Using PBEsol in the unnamed plane-wave code, we seek the thickness of a film with (100) faces for which the electron affinity of GaAlN2 (P-4m2) comes to 4.021 eV, allowing a tolerance of 0.020 eV. Because the runs could be performed only at 4.7, 7.9, 11 and 14.1 Å, the search for the wanted value is restricted to these settings.

The first run, at 11 Å, gives 3.693 eV.

That value falls short of the target, but one run alone does not tell which way to move, so we add a run at 4.7 Å, which gives 4.021 eV. The value is therefore acceptable, and the search concludes after two runs in total.